The question is which of 13 crystals of space group R3m has a mean nearest-neighbour distance of 2.68 Å, within 0.03 Å. The mean nearest-neighbour distance is calculated one candidate at a time with SevenNet-l3i5 in SevenNet.

For every candidate, the mean atomic mass is known in advance. It is listed below.

```
candidate   mean atomic mass (u)
AlGa3Sb4                      90
LiNbO3                        30
Ga3BP4                        43
Al2Cu2Pt                      75
Cs2SnI3Cl3                    97
TaNbW5Mo                     161
Al5As2P3                      38
Cu4Ag3Pt                      97
FeSbO3                        45
Al5AsP4                       33
Cu3Ag3Sn2                     94
Ge4Sn5C                       90
Cd2SeS                        84
```

Earlier results for crystals of space group R3m show that those with a higher mean atomic mass mostly have a larger mean nearest-neighbour distance. This trend guides the choice of candidates.

The search begins with Cu3Ag3Sn2, which gives a mean nearest-neighbour distance of 2.75 Å. This is too high. A crystal with a lower mean atomic mass is next: Cd2SeS, with 84 u. It gives 2.60 Å. The target is higher than this result. A candidate with a higher mean atomic mass is therefore chosen. AlGa3Sb4, at 90 u, gives 2.68 Å. This crystal meets the requirement. The search ends after three runs.